I have 9 crystals that contain carbon to choose from, and I want one with a band gap of 2.838 eV within 0.090 eV. I compute the band gap for one candidate at a time, with rVV10 in the unnamed code. Here are the known values of the formation energy for the candidates, taken from earlier calculations.

```
candidate              formation energy (eV/atom)
H8C13S (P2/c)                              -0.062
Au2C2SN2O (Pm)                              0.050
TeH5C9ClO (P-1)                            -0.130
Se3C4N5 (P-1)                               0.449
Si3GeSnC3 (P3m1)                            0.005
LiAuB2C2 (P-3m1)                           -0.042
Zr2Si4C5 (R-3m)                            -0.170
SiH22C16Br6N2F2 (P-1)                      -0.367
C5F4 (P2_1/c)                              -0.832
```

Earlier results for crystals that contain carbon show that those with a higher formation energy mostly have a smaller band gap, and I used this to guide my choice.

The first candidate is TeH5C9ClO, with a band gap of 0.780 eV.

Since the result is too low, I moved to C5F4, whose formation energy is lower at -0.832 eV/atom. The result is 2.898 eV.

This crystal is the one that matches the target of 2.838 eV, so the search is complete.